We look for the biaxial strain in the (0001) plane at which CdSe (wurtzite) has a density of 5.380 g/cm³ (to within 0.010 g/cm³), using PET-OMat-S in UPET. Runs can be performed at -3, -2, -1 and 0 %, but not at any intermediate setting.

Starting at 0 %, we obtain 5.315 g/cm³. Because stretching a crystal usually lowers its density, a value that is too low points toward −2 %. That run gives 5.441 g/cm³. Drawing a straight line through the latest two points puts the target near −1.0 %. At −1 %, the closest setting, the result is 5.379 g/cm³. This lies within the tolerance, which completes the search.